Searching crystals of space group Pc for a chosen volume per atom

This search goes through 11 crystals of space group Pc, calculating one volume per atom at a time with PBE in VASP 6.6.1, until one comes within 0.70 Å³ of 10.03 Å³. Here are the candidates with their mean atomic mass, which is known in advance.

| candidate | mean atomic mass (u) |
|---|---|
| TaNbAsP | 94.9 |
| Ru2SnSeS2 | 77.3 |
| HfWS4 | 81.8 |
| TiWO4 | 49.3 |
| Al3InO6 | 29.2 |
| K2CdPbSbP | 91.8 |
| ZrWS4 | 67.2 |
| ZrWO4 | 56.5 |
| ZrWTe4 | 130.9 |
| ZrWSe4 | 98.5 |
| AlGaSbN | 58.1 |

Earlier results for crystals of space group Pc show that those with a higher mean atomic mass mostly have a larger volume per atom. We use this to guide the choice of the next candidate.

A first calculation for Ru2SnSeS2 gives 18.16 Å³.

The value lies above the target. We therefore choose a crystal with a lower mean atomic mass, namely TiWO4 (49.3 u), which gives 10.29 Å³.

This crystal is the one we were looking for, so the search ends after two runs.